Target: mean nearest-neighbour distance of NiRuSi4 (R-3m) equal to 2.337 Å (tolerance 0.001 Å). Varied: pressure. Method: PBEsol, VASP. The permitted settings are 0, 1.5, 3, 4.5 and 6 GPa. No other values can be requested.

The search starts at 0 GPa, which gives 2.352 Å.
3 GPa is chosen next. The value so far is too high, and pressure usually brings the atoms closer together. The run with 3 GPa gives 2.337 Å.
With 2.337 Å at 3 GPa, the target of 2.337 Å is met after two runs.